For ZnCd4S5 (Cm), I want the share of S replaced by Se that puts the band gap at 1.543 eV, within 0.040 eV. The runs use MS2 in VASP. The geometries used here had been relaxed with PBEsol in advance. Only the settings 0, 20, 60, 80 and 100 % can be calculated here.

The run at 0 % comes first and gives 1.624 eV.

At the extreme setting used first, the computed value is too high. The remaining settings lie on a single side, and 60 % is taken next. It gives 1.153 eV.

The runs at 0 % and 60 % lie on either side of the target, so I go to 20 % between them and obtain 1.406 eV.

Between 0 % and 20 % there is no further setting to try, and the target of 1.543 eV lies between their results. Neither result is within the tolerance, so I report the closer one, 0 %, with 1.624 eV. Linear interpolation suggests the target would be reached at about 7 %.